Picking a candidate from crystals that contain magnesium by minimum direct gap

We are looking among 12 crystals that contain magnesium for one with a minimum direct gap of 2.692 eV, give or take 0.100 eV. Candidates are calculated one by one with r2SCAN in VASP.

Earlier calculations give the following volume per atom for each candidate.

| candidate | structure | volume per atom (Å³) |
|---|---|---|
| MgZn2CdSi2O8 | C2 | 11.989 |
| Mg2ZnCdO4 | P4mm | 10.592 |
| Mg5Se4S | Immm | 19.811 |
| CaMg2AsP | P3m1 | 22.395 |
| Mg4TeS3 | P3m1 | 25.052 |
| MgHg4Te4Se | I-4 | 33.922 |
| MgZn2Se2S | Imm2 | 22.696 |
| NaMgSb | P4/nmm | 27.383 |
| MgZn3Cd4O8 | Pm | 13.988 |
| Y2Mg3Sb4 | P-43m | 35.359 |
| MgSc2O4 | I4/mmm | 10.787 |
| MgRh2O4 | spinel | 11.169 |

Earlier results for crystals that contain magnesium show that a larger volume per atom mostly goes with a smaller minimum direct gap. We use that to guide the choice.

Starting with Y2Mg3Sb4, we get a minimum direct gap of 1.755 eV. That is too low, so we move to a crystal with a smaller volume per atom: Mg4TeS3, at 25.052 Å³. It gives 1.893 eV. Below target, so on to Mg5Se4S, where the volume per atom is smaller (19.811 Å³). It gives 2.473 eV. Too low. Next is MgZn3Cd4O8, whose volume per atom is smaller at 13.988 Å³, and it gives 0.686 eV. MgZn3Cd4O8 moved us further from the target, contrary to the rule of thumb. So volume per atom alone does not decide it, and we continue. We fell short, so the next pick has a smaller volume per atom. That is Mg2ZnCdO4, with 10.592 Å³, giving 2.735 eV. This crystal fits the requirement, which wraps up the search after five runs.